### Tuning the volume per atom of TiMo3Te4Se4 (Pm) by adjusting the biaxial strain in the (001) plane

We set out to find which biaxial strain in the (001) plane gives TiMo3Te4Se4 (Pm) a volume per atom of 23.0 Å³, within 0.1 Å³, by calculating with rev-vdW-DF2 in VASP. Only certain settings are open to the calculations here, namely -1.2, 0, +1.2 and +2.4 %.

At 0 %, the starting point, the result is 23.4 Å³.

At this point the value is too high. It is well established that stretching a crystal usually gives it more volume, so -1.2 % is the sensible next step. It gives 23.0 Å³. This falls within the tolerance of the target, and the search ends after two runs.